The task is to find the strain along [100] under uniaxial stress at which the uniaxial stress of WMoN2 (Pmm2) reaches −4.52 GPa, within 0.90 GPa. PET-OMat-S calculations in UPET 0.3.1 provide the answer. The available runs cover -2, -1, +1 and +2 % and no settings in between.

The first run, at +1 %, gives 4.40 GPa. The current result is too high, and more stretching needs more tensile stress. The search therefore tries −1 % next and obtains −4.28 GPa. This lies within the tolerance around the target of −4.52 GPa, so the search stops after two runs.